Which of these 12 crystals with the rock-salt structure has a longitudinal speed of sound of 3.047 km/s, give or take 0.200 km/s? We go through them one by one, computing the longitudinal speed of sound with SevenNet-0 in SevenNet.

To guide the choice, this is the mean atomic mass of every candidate, already known:

```
candidate  mean atomic mass (u)
ScAs                       59.9
CoS                        45.5
InN                        64.4
HfGe                      125.6
MgO                        20.2
GaAs                       72.3
LaAs                      106.9
GeTe                      100.1
ScP                        38.0
ScBi                      127.0
ZrC                        51.6
ScSb                       83.4
```

What guides the choice is a trend in earlier results for crystals with the rock-salt structure: where the mean atomic mass is higher, the longitudinal speed of sound is mostly lower.

First up is MgO, which gives 8.431 km/s. The value lies above the target. A crystal with a higher mean atomic mass should help, so HfGe (125.6 u) is next, giving 3.792 km/s. We're above the target, so we pick ScBi, whose mean atomic mass of 127.0 u is higher. That gives 3.123 km/s. With that result, close to 3.047 km/s, this crystal is the one the search was looking for.